To find which of 13 crystals of space group Imm2 has a maximum zone-centre phonon frequency without LO shift of 353 cm⁻¹ within 6 cm⁻¹, I calculated the candidates one by one with PET-MAD-S 1.6+D3(BJ) in UPET 0.3.1. I used the already known mean atomic masses of the candidates, collected in the following table.

| candidate | mean atomic mass (u) |
|---|---|
| Zn4HgTe5 | 110.0 |
| Be2HgTe2Se | 92.1 |
| AlGa2Sb2As | 80.8 |
| Mg2HgTe2Se | 97.2 |
| Cd4HgTe4Se | 124.0 |
| TaNbBi2 | 173.0 |
| Cd4HgS5 | 81.1 |
| In5As3P2 | 86.1 |
| Mg4HgTe5 | 93.6 |
| W2TeSe3 | 122.0 |
| Cd2HgTe2S | 118.8 |
| GaIn4As5 | 90.4 |
| Zn5Hg2Te6Se | 112.3 |

Among crystals of space group Imm2, a higher mean atomic mass has mostly gone with a lower maximum zone-centre phonon frequency without LO shift in earlier results, and I chose candidates accordingly.

For the first candidate, Cd4HgTe4Se, the calculation gives 181 cm⁻¹.

Since the result falls short of the target, the next candidate has a lower mean atomic mass. I took AlGa2Sb2As (80.8 u) and obtained 350 cm⁻¹.

That is within the tolerance of the target, and I stopped the search at this crystal.